Tuning the strain normal to the plane of Pt4SiGe3 (Pm) by biaxial strain in the (100) plane

This memo reports a search for the biaxial strain in the (100) plane at which Pt4SiGe3 (Pm) has a strain normal to the plane of -1.2 %, to within 0.1 %. All runs use PET-MAD-S 1.6 in UPET. Runs are available only at -1, -0.5, +0.5 and +1 %.

A first calculation at -0.5 % returns 0.6 %.

Current result: too high. It is known that a crystal that is stretched in a plane usually gets thinner across it. That points to +1 %, which gives -1.2 %.

That is within tolerance of the target, so the search stops here.